### Searching among crystals of space group P-6m2 for a crystal with a chosen volume per atom

Target for this search: a volume per atom of 19.99 Å³, within 0.40 Å³, among 12 crystals of space group P-6m2. Candidates are calculated in turn with PBE+D3(BJ) in VASP 6.6.1.

Below, each candidate is listed with its known mean atomic mass.

| candidate | mean atomic mass (u) |
|---|---|
| TiV3Se4S4 | 53.73 |
| NbWTe2Se2 | 114.98 |
| ScSbTe2Se2 | 96.64 |
| Al4SeS3 | 35.38 |
| VWSe2S2 | 76.14 |
| GaTe | 98.66 |
| ZrWS4 | 67.22 |
| V2WMoS8 | 53.18 |
| VNiS4 | 39.65 |
| NbPtMo2S8 | 61.36 |
| AlGa3B2P6 | 36.97 |
| Ga2TeS | 74.78 |

Guiding the choice is a rule from earlier results for crystals of space group P-6m2: a higher mean atomic mass mostly comes with a larger volume per atom. Starting with VNiS4, the calculation gives 16.18 Å³. Too low. Next is NbPtMo2S8, whose mean atomic mass of 61.36 u is higher, with a result of 17.92 Å³. Next, ScSbTe2Se2 is chosen, since its mean atomic mass of 96.64 u lies nearest to the 87.19 u given by a straight line through the last two results. It gives 26.70 Å³. From the last two results, a straight line points to a mean atomic mass of about 69.68 u. Closest to that is ZrWS4, with 67.22 u, which gives 19.34 Å³. Joining the last two results by a straight line gives a mean atomic mass of about 69.82 u. Ga2TeS, with 74.78 u, is nearest among those left and yields 25.67 Å³. After five runs, the search has not found the wanted crystal. The results so far, together with the rule that guided the search, place its mean atomic mass between 67.22 u and 74.78 u, yet none of the untried candidates falls in that range. The closest result came from ZrWS4, with 19.34 Å³.